Screening of crystals that contain indium for a target volume per atom

Which of 13 crystals that contain indium has a volume per atom of 28.67 Å³, to within 0.70 Å³, is determined by calculating one candidate after another with PBEsol in VASP.

The candidates are listed below together with their mean atomic masses, which are known in advance.

| candidate | mean atomic mass (u) |
|---|---|
| Cs2InAuCl6 (P4/mmm) | 79.0 |
| TaInPb2O6 (I4/m) | 80.6 |
| In3As2N (I-4m2) | 84.7 |
| InCu4Pd (F-43m) | 79.2 |
| In3W (Fm-3m) | 132.1 |
| YAl2InN4 (Pmm2) | 39.2 |
| Sc2Al3InN6 (P-3m1) | 30.8 |
| Ga2In4As5P (P3m1) | 83.7 |
| Al2InAs3 (Cm) | 65.6 |
| AlGaInN3 (Cm) | 42.3 |
| BaIn (CsCl type) | 126.1 |
| In2SbCl (R-3m) | 96.7 |
| In2Au3Pd2Ge3 (P2/m) | 125.1 |

For crystals that contain indium, a higher mean atomic mass has been found in earlier results to go mostly with a larger volume per atom, and the selection was guided accordingly. The search is started with BaIn, which gives 36.90 Å³. With the result above the target, In2SbCl is selected next for its lower mean atomic mass of 96.7 u. This yields 28.48 Å³. This crystal is thus the one sought, and no further candidates were calculated. In total, two runs were made.